### Which of the crystals of three elements has the wanted band gap

Our goal is a band gap of 1.00 eV, within 0.10 eV, among 14 crystals of three elements. We run LDA in ABINIT 10.8.3 on one candidate at a time. Earlier calculations give the mean nearest-neighbour distance for each of the candidates, as listed below.

| candidate | mean nearest-neighbour distance (Å) |
|---|---|
| VAlFe2 (Heusler) | 2.4167 |
| LiPd2Si (Heusler) | 2.5197 |
| TaRuBi (half-Heusler) | 2.6806 |
| Ga4As3P (P-43m) | 2.3804 |
| NbAlRu2 (Heusler) | 2.6351 |
| Ga2AsP (P-4m2) | 2.3649 |
| InNiBi (half-Heusler) | 2.7176 |
| AlBiO3 (R3c) | 1.9597 |
| LiGaC (half-Heusler) | 2.1098 |
| Ga3AlN4 (P-43m) | 1.8962 |
| MgAgP (half-Heusler) | 2.5907 |
| InAlN2 (Pmn2_1) | 1.9298 |
| Al2GaN3 (I-4m2) | 1.8845 |
| BaIr2P2 (I4/mmm) | 2.5354 |

Earlier results for crystals of three elements show that those with a larger mean nearest-neighbour distance mostly have a smaller band gap. We use this to guide the choice. The search begins with MgAgP. Its band gap is 0.00 eV. We are below the target. The next crystal, Ga2AsP, has a smaller mean nearest-neighbour distance (2.3649 Å) and gives 1.08 eV. This crystal meets the target of 1.00 eV within the tolerance, so we stop after two runs.